## Tuning the volume per atom of VSnSe2S2 (P3m1) by biaxial strain in the (0001) plane

Target: a volume per atom of 22.03 Å³ for VSnSe2S2 (P3m1), within 0.03 Å³. Variable: biaxial strain in the (0001) plane. Method: rev-vdW-DF2 in VASP. The set of possible settings is fixed. It consists of -1.6, -0.8, 0, +0.8 and +1.6 %.

The first run is at +0.8 %. It gives 21.93 Å³.

Because stretching a crystal usually gives it more volume and the current value is too low, the next setting to try is +1.6 %. This yields 22.03 Å³.

The result is close enough to the target 22.03 Å³. No further run is needed.